Calculations with r2SCAN in the unnamed plane-wave code locate the share of La replaced by Y that brings the volume per atom of LaCuO2 (R-3m) to 15.293 Å³, within 0.100 Å³. The computed data cover only the settings 0, 33.3, 66.7 and 100 %.

The first run, at 0 %, gives 18.090 Å³.

A value above the target at the outermost setting leaves settings on one side only. The next, 66.7 %, yields 16.196 Å³.

A straight line through the last two runs reaches the target at about 99 %, and the nearest available setting, 100 %, gives 15.312 Å³.

As this lies within the tolerance, no further runs are needed. The search took three runs.